The question is this. At which strain along [100] under uniaxial stress does the volume per atom of CrO3 (Ama2) reach 13.99 Å³, within 0.01 Å³? We answer it with calculations using r2SCAN+D3(BJ) in VASP. The choice is restricted. Runs are possible at 0, +1, +2 and +3 %, and not at values in between.

The first run, at +3 %, gives 14.12 Å³. Here the result is too high. Since stretching a crystal usually gives it more volume, we can tell where to look rather than guess. The next run uses +1 %, and it yields 13.99 Å³. We are now within the tolerance, and the search is complete.